Find one of 13 crystals of space group R3 whose volume per atom is 24.9 Å³, within 0.6 Å³. You compute the candidates one after another using PBE in the unnamed code.

The table below lists the mean atomic mass of every candidate, which is already known.

| candidate | mean atomic mass (u) |
|---|---|
| Al3GaO6 | 24.7 |
| In | 114.8 |
| Ti3NiSi4 | 39.3 |
| Ga3FeO6 | 36.1 |
| Si4Se3 | 49.9 |
| Ga6H | 59.9 |
| AlGa3O6 | 33.2 |
| Fe3CoGe4 | 64.6 |
| YTiGeAs3 | 72.4 |
| Co3NiSi4 | 43.5 |
| FeCo3Ge4 | 65.4 |
| As3P | 63.9 |
| K3RuW | 80.4 |

Among crystals of space group R3, those with a higher mean atomic mass mostly have a larger volume per atom in earlier results, and this guides our choice. You start with As3P, which gives 23.3 Å³. That is too low, so the next candidate has a higher mean atomic mass: YTiGeAs3, with 72.4 u. It gives 22.1 Å³. The rule of thumb fails for YTiGeAs3, whose result lies further from the target. Other factors besides the mean atomic mass matter, and the search continues. Since the value falls short of the target, K3RuW comes next, with a higher mean atomic mass of 80.4 u. It gives 25.3 Å³. That matches the target of 24.9 Å³, and the search ends after three runs.